For Al4In3As4P3 (R3m), which biaxial strain in the (0001) plane brings the strain normal to the plane to -0.5 %? We accept a result within 0.1 %. Calculations are done with PET-OMAD-S+D3(BJ), using UPET. Only -1.6, -0.8, +0.8 and +1.6 % can be used as settings.

First run: -1.6 %. Result: 1.0 %.

We try -0.8 % next, because the value is too high and a crystal that is stretched in a plane usually gets thinner across it. The run gives 0.5 %.

A straight line through the last two runs reaches the target at about +0.80 %. The nearest available setting is +0.8 %. It gives -0.5 %.

This is within the tolerance. The search ends after three runs.